## Tuning the density of Sc2Al3Pd3 (P-4m2) by biaxial strain in the (001) plane

Target: density of Sc2Al3Pd3 (P-4m2) equal to 6.021 g/cm³ ± 0.005 g/cm³, varying the biaxial strain in the (001) plane. Method: MACE-MPA-0, run in MACE. Runs can be performed at 0, +0.75, +1.5 and +2.25 %, and at no other setting.

At 0 % the calculation yields 6.127 g/cm³. The setting +1.5 % is chosen next, since the value so far is too high and stretching a crystal usually lowers its density. The calculation at +1.5 % gives 6.053 g/cm³. The linear estimate based on the last two runs is +2.15 %. At +2.25 %, the nearest setting available, the result is 6.019 g/cm³. The result lies within the tolerance, so the search ends here.

All runs described above are listed below in the order in which they were made.

```
strain (%)  density (g/cm³)
0                     6.127
1.5                   6.053
2.25                  6.019
```